This section searches 15 crystals that contain oxygen for a density of 6.03 g/cm³, within 0.10 g/cm³. Each candidate is calculated in turn with rev-vdW-DF2 in VASP.

The candidates and their known mean atomic mass are listed below.

```
candidate    structure  mean atomic mass (u)
SiPbCO            P3m1                    66
Si2O3             Cmcm                    21
GeO               Pbcm                    44
Na2HfSnO4           Cm                    51
FePO3             C2/m                    27
PbC2O4             P-1                    42
MgPbO2            Amm2                    66
Mo4Te3Se3SO         Pm                    88
PdGeO3            C2/m                    45
WTe3O12           Pmm2                    47
MgHf2GeO6           R3                    55
CuSiO3            Pmma                    28
TiPbSO2         P4/mmm                    64
FeCuSO          P4/nmm                    42
ZnGe2SnO4         I4mm                    49
```

Within crystals that contain oxygen, the density is mostly higher where the mean atomic mass is higher. This rule from earlier results directs the search. Candidate 1 is MgPbO2, with a density of 7.59 g/cm³. Too high a value calls for a lower mean atomic mass. The next candidate is PdGeO3, at 45 u. The result is 6.02 g/cm³. The result matches the target of 6.03 g/cm³ within the tolerance. The search ends with this crystal.